### Finding a crystal with a given density among crystals of space group P4/mmm

Among 9 crystals of space group P4/mmm, one with a density of 7.2 g/cm³ to within 0.2 g/cm³ was sought. Candidates were calculated one at a time with r2SCAN in the unnamed code. The table that follows gives the mean atomic mass of each candidate, known in advance.

| candidate | mean atomic mass (u) |
|---|---|
| Al4Ni3Ag | 49 |
| Ta2NbMo3 | 124 |
| AuSn | 158 |
| HfZnPd6 | 110 |
| ZrHfSiC | 77 |
| Ti2SnPbO6 | 52 |
| Ta2Al5Rh | 75 |
| Al7Si | 27 |
| TiIr2W | 154 |

In earlier results for crystals of space group P4/mmm, a higher mean atomic mass usually came with a higher density. Candidates were selected with this in mind.

For HfZnPd6, the first candidate, the result is 12.0 g/cm³. Too high. A crystal with a lower mean atomic mass is chosen, Ti2SnPbO6 (52 u), and gives 7.1 g/cm³. Because this result lies within the tolerance, this crystal is the one sought, identified after two runs.